At which biaxial strain in the (001) plane does the energy of the first bright exciton of HfSiO4 (I4_1/amd) reach 6.34 eV, within 0.04 eV? To answer this, calculations with HSE06+BSE in VASP are run at several settings. The structures used here were not relaxed with the same method but had been relaxed beforehand with r2SCAN. A run is possible at each of -3, -1.5, 0, +1.5 and +3 %, and these are the only settings we can use.

Starting at 0 %, we obtain 6.52 eV.

So far the value is above the target. To learn which way to go, we make a second run at −3 %, and it returns 6.90 eV.

If the last two results are joined by a straight line, the target falls at about +1.4 %. The closest setting on offer is +1.5 %, which gives 6.32 eV.

This meets the target of 6.34 eV within the tolerance, and so the search is finished.

The table below lists all of the runs described above, in the order in which they were made.

```
strain (%)  first bright exciton (eV)
0                                6.52
−3                               6.90
1.5                              6.32
```